Biaxial strain in the (001) plane as a control on the volume per atom of TiPbO4 (Cmmm)

At which biaxial strain in the (001) plane does the volume per atom of TiPbO4 (Cmmm) come to 12.533 Å³, within 0.030 Å³? Calculations with PET-MAD-S 1.6 in UPET 0.3.1 are used to answer this. Runs are possible at -1.2, 0, +1.2 and +2.4 % only, so the answer has to be one of these settings.

With the setting at 0 %, the first result is 12.159 Å³. It is known that stretching a crystal usually gives it more volume. With the current value too low, this points to +2.4 %, and the result there is 12.541 Å³. That result lies close enough to 12.533 Å³, so no further run is needed.